**Screening crystals that contain tantalum for a target density of states near the Fermi level**

In this exercise, we search 11 crystals that contain tantalum for one with a density of states near the Fermi level of 0.24 states/eV per atom, to within 0.02 states/eV per atom. Each candidate is calculated separately with PBEsol in SIESTA. The structures used here come from an earlier relaxation with r2SCAN. Each candidate comes with a known mean atomic mass, shown in this table.

```json
[
  {"candidate": "TaNi3", "structure": "Pmmn", "mean atomic mass (u)": 89.26},
  {"candidate": "TaWMo2P4", "structure": "Amm2", "mean atomic mass (u)": 85.07},
  {"candidate": "TiTaAlRu", "structure": "P4mm", "mean atomic mass (u)": 89.22},
  {"candidate": "TaNb3N4", "structure": "R-3m", "mean atomic mass (u)": 64.46},
  {"candidate": "TaNbCN", "structure": "Pmm2", "mean atomic mass (u)": 74.97},
  {"candidate": "KLiTa2S6", "structure": "Cmmm", "mean atomic mass (u)": 60.03},
  {"candidate": "Ta3NbSi2", "structure": "Fmm2", "mean atomic mass (u)": 115.32},
  {"candidate": "Ta2Nb3As5", "structure": "C2/m", "mean atomic mass (u)": 101.52},
  {"candidate": "Ta4WMo5", "structure": "P4/mmm", "mean atomic mass (u)": 138.74},
  {"candidate": "TaMoCN", "structure": "Pmm2", "mean atomic mass (u)": 75.73},
  {"candidate": "TaNb2CN2", "structure": "I4mm", "mean atomic mass (u)": 67.80}
]
```

Earlier results tell us something useful here: among crystals that contain tantalum, the density of states near the Fermi level is mostly higher when the mean atomic mass is higher. The choice of candidates follows this trend.

For TiTaAlRu, our first candidate, the calculation gives 1.14 states/eV per atom. That is too high, so the next candidate should have a lower mean atomic mass: KLiTa2S6, with 60.03 u. It gives 0.24 states/eV per atom. That meets the target of 0.24 states/eV per atom within the tolerance, so this is the crystal we wanted.